Determination of the biaxial strain in the (001) plane at which TiMnPb2O6 (P4/mmm) attains a prescribed maximum atomic spin moment

It is asked at which biaxial strain in the (001) plane the maximum atomic spin moment of TiMnPb2O6 (P4/mmm) reaches 2.680 μB, within 0.005 μB. The question is answered by calculations with PBE in VASP 6.6.1. The settings open to calculation are restricted to -2, -1, 0, +1 and +2 %.

The search is begun at 0 %, where 2.726 μB is obtained.

Because the value is too high and the direction of the required change is not yet known, a second calculation is performed at +2 %. The result is 2.785 μB.

From a straight line through the two most recent results, the target is expected at about -1.6 %. At -2 %, the closest setting available, 2.680 μB is obtained.

With this result the target of 2.680 μB is reached within the tolerance, and the search is ended.

For reference, the runs are summarised below in the sequence in which they were made.

```
strain (%),max. spin moment of an atom (μB)
0,2.726
2,2.785
-2,2.680
```